The electron affinity of SiGe (wurtzite) depends on the thickness of a hydrogen-capped film with (10-10) faces. Target: 3.303 eV, tolerance 0.006 eV. Each run is a PBE calculation in CP2K. Runs are possible at 6.8, 10.1, 13.5 and 16.9 Å only.

We begin at 6.8 Å and get 3.205 eV. The first run used a setting at the end of the range. Its result was too low. Only settings on one side remain. The next run uses 10.1 Å. It gives 3.272 eV. Still short of the target. We continue in the same direction to 16.9 Å and get 3.334 eV. The results at 10.1 Å and 16.9 Å bracket the target. We run at 13.5 Å. Result: 3.301 eV. That meets the target of 3.303 eV within the tolerance. No further runs are needed.